At which thickness of a film with (110) faces does the mean nearest-neighbour distance of LiAl (Fd-3m) come to 2.7105 Å, within 0.0008 Å? This is determined from PET-OMat-S calculations carried out in UPET. Within the present scheme, calculations are possible exclusively at 6.7, 11.2, 15.7 and 20.2 Å.

The initial run is made at 20.2 Å and yields 2.7262 Å. The search began at an extreme of the available settings. The value obtained there was too high, which leaves only settings on one side. Of these, 15.7 Å is taken next and gives 2.7216 Å. The value moved towards the target but not far enough. Continuing in the same direction, the run at 11.2 Å gives 2.7176 Å. The last step was in the correct direction but too small. A further step to 6.7 Å yields 2.7110 Å. The result is within the tolerance, so the search is complete after four runs.